Among 13 crystals that contain tellurium, the one sought has a transverse speed of sound of 1.947 km/s, allowing 0.040 km/s. Its transverse speed of sound is obtained candidate by candidate with Stillinger-Weber in LAMMPS 22 Jul 2025. The table lists the candidates with their known mean atomic masses.

```
candidate       structure  mean atomic mass (u)
Cd3Te2Se             Imm2                111.90
ZnCd2Hg3Te3Se3         Cm                125.97
Zn8TeSe2S5             Pm                 60.56
Hg4Te2SeS            P3m1                146.07
Zn2CdTe2Se           P3m1                 96.22
Zn12Te10SeS            P1                 90.48
Zn5Te2Se3            Imm2                 81.90
Zn6Te5Se             P31m                 92.44
Hg5TeS4             I-4m2                125.88
ZnHg5Te3Se3            Cm                140.67
Zn5Te4S               R3m                 86.94
ZnCd2Te3             P3m1                112.17
Cd5Te4Se              I-4                115.14
```

Among crystals that contain tellurium, a higher mean atomic mass has mostly gone with a lower transverse speed of sound in earlier results, and the search uses this to choose. Starting with ZnCd2Te3 gives 1.858 km/s. Since the result falls short of the target, Cd3Te2Se follows, its mean atomic mass being lower at 111.90 u. The result is 1.977 km/s. The search ends here, since this crystal meets the target of 1.947 km/s.